Finding the strain along [0001] under uniaxial stress that gives SiGe (P-3m1) a chosen density

For SiGe (P-3m1), we look for the strain along [0001] under uniaxial stress that gives a density of 3.871 g/cm³, to within 0.004 g/cm³. Each run is a Tersoff calculation in LAMMPS 22 Jul 2025. The choice is restricted to 0, +1.2, +2.4 and +3.6 %, since these are the only settings at which a run can be made.

We begin at 0 % and obtain 3.931 g/cm³.

So far the value is too high. Physics gives a clear hint here: stretching a crystal usually lowers its density. Following that hint, we move to +2.4 % and obtain 3.872 g/cm³. This is within the tolerance, and the search ends here after two runs.